Goal: among 11 crystals of space group Amm2 that contain selenium, a crystal with a Young's modulus of 16.2 GPa (within 1.0 GPa). Each candidate was run singly with SevenNet-0 in SevenNet. The table below records the formation energy of the candidates, taken from earlier calculations.

| candidate | formation energy (eV/atom) |
|---|---|
| Mg2SeSO8 | -1.7106 |
| MgHg3Se2S2 | -0.4350 |
| Cd2SeSO8 | -1.1455 |
| Zr3TiSe8 | -1.1949 |
| MgCd3Se2S2 | -0.8042 |
| Cd4TeSeS2 | -0.5746 |
| Ag2Au2TeSe | -0.0151 |
| Ag2Au2SeS | 0.0179 |
| ZrHf3Se8 | -1.1514 |
| Ag2Au2SeO | 0.0175 |
| HgSn3Te3Se | -0.2870 |

Among crystals of space group Amm2 that contain selenium, a higher formation energy had mostly gone with a lower Young's modulus in earlier results. The search was steered by this.

First candidate: Cd2SeSO8. Its Young's modulus came out as 54.1 GPa.

To bring the value down toward the target, a higher formation energy was tried: Ag2Au2TeSe, at -0.0151 eV/atom, which gave 16.8 GPa.

Its result lay within the tolerance, so this was the crystal looked for. The search ended after two runs.